At what pressure does GeO2 (rutile) attain a basal-plane thermal expansion coefficient at 300 K of 5.5 ×10⁻⁶/K, to within 0.2 ×10⁻⁶/K? Calculations with PBEsol in VASP are used to answer this. Calculations are available only at the following settings: 0, 4, 8 and 12 GPa.

A first calculation is made at 12 GPa and returns 3.9 ×10⁻⁶/K. The first run lay at the limit of the available settings, and its value is too low. Of the settings left, 8 GPa is taken next. The result is 4.7 ×10⁻⁶/K. The last two results, joined by a straight line, point to about 4.0 GPa. Calculation at the nearest available setting, 4 GPa, returns 5.6 ×10⁻⁶/K. This is within the tolerance around the target, and no further runs are needed. The search required three runs in total.

For reference, all runs discussed so far are collected below, in chronological order.

```
pressure (GPa)  basal-plane thermal expansion coefficient at 300 K (×10⁻⁶/K)
12                                                                       3.9
8                                                                        4.7
4                                                                        5.6
```